## Strain along [0001] under uniaxial stress required for a given transverse strain in B2SbP (R3m)

Calculations with PBE+D3 in VASP locate the strain along [0001] under uniaxial stress that brings the transverse strain of B2SbP (R3m) to 0.38 %, within 0.03 %. The computed data cover only the settings -3, -1.5, +1.5 and +3 %.

At +1.5 % the result is -0.16 %.

With the current value too low, the search moves to -1.5 %, because a crystal that is stretched in one direction usually shrinks across it. This setting gives 0.19 %.

By a straight line through the two latest runs, the target lies at about -3.1 %, so -3 % is next, giving 0.40 %.

The search ends at -3 %, where the value of 0.40 % meets the target.